We searched for the strain along [110] under uniaxial stress at which the mean nearest-neighbour distance of Si5GeN8 (I-4) equals 1.7602 Å to within 0.0004 Å. All runs used SevenNet-l3i5 as implemented in SevenNet 0.13.0. No setting other than -1.5, -0.75, 0, +0.75 and +1.5 % is accessible to the calculations.

A first calculation at -1.5 % yielded 1.7517 Å. So far the result is too low. It is known that stretching a crystal usually moves its atoms apart. The search therefore moves to 0 %. There the value is 1.7573 Å. Drawing a straight line through the last two results gives about +0.78 % for the target. The closest setting available, +0.75 %, gave 1.7594 Å. The direction was right, but the step too small. We therefore continued to +1.5 % and obtained 1.7614 Å. No available setting meets the tolerance. The results for +0.75 % and +1.5 %, two adjacent settings, lie on either side of 1.7602 Å. The better of these is +0.75 %, giving 1.7594 Å. Interpolating linearly between them, the target would be reached at about +1.05 %.